For Mg4HfSiO8 (C2/m), the strain along [010] under uniaxial stress that gives a transverse strain of 0.573 %, within 0.060 %, is sought here with PBE in VASP. Calculations can be carried out only at the following settings: -2, -1, +1 and +2 %.

At -1 %, the first run gives 0.282 %.

At this stage the value is too low. Given that a crystal that is stretched in one direction usually shrinks across it, -2 % is the setting to try next, and it gives 0.564 %. This is within the tolerance of the target, and the search ends.